The question is at which strain along [100] under uniaxial stress the volume per atom of SnPbTe2 (P4/mmm) reaches 32.41 Å³, within 0.01 Å³. We answer it with PBEsol calculations in VASP 6.6.1. For this question, only the settings -0.75, 0, +0.75 and +1.5 % are open to us in the runs.

The starting point is +1.5 %, with a result of 32.50 Å³.

Known from physics: stretching a crystal usually gives it more volume. With the current value too high, the search moves to 0 % and obtains 32.31 Å³.

The last two runs, joined by a straight line, point to roughly +0.79 %. At +0.75 %, the nearest setting available, the result is 32.41 Å³.

The result is within the tolerance, which completes the search. In total we made three runs.